Finding the biaxial strain in the (001) plane at which FeNi (P4/mmm) reaches a given net spin moment per atom

For FeNi (P4/mmm), the net spin moment per atom depends on the biaxial strain in the (001) plane. The aim is a net spin moment per atom of 1.572 μB, within 0.005 μB. We calculate it with PBEsol in VASP 6.6.1. Only the settings -2, -1, 0, +1 and +2 % can be computed. Values between them are not available.

A first calculation at 0 % yields 1.600 μB. The result lies too high. A single run cannot tell us the direction. A second run at −2 % gives 1.527 μB. A straight line through the last two runs reaches the target at about −0.8 %. The nearest available setting is −1 %. It gives 1.569 μB. This lies within the tolerance of the target, so the search ends.